# On the biaxial strain in its plane at which Sb2TeSeS (single layer) attains a set maximum zone-centre phonon frequency without LO shift

The search concerns Sb2TeSeS (single layer): which biaxial strain in its plane gives a maximum zone-centre phonon frequency without LO shift of 209 cm⁻¹, within 2 cm⁻¹? It is carried out with PBE in GPAW. Only the settings 0, +1.5, +3 and +4.5 % can be used for runs.

The search begins at +1.5 %, which gives 225 cm⁻¹. This lies above the target. For a second point, the run at +4.5 % gives 202 cm⁻¹. A straight line through the two latest results meets the target at about +3.6 %. The setting +3 % is taken as nearest and gives 214 cm⁻¹. +3 % and +4.5 % are neighbouring settings. The target of 209 cm⁻¹ lies between their results, but neither is within the tolerance. The closest is +3 %, with 214 cm⁻¹. Linear interpolation between the two results puts the target at about +3.6 %.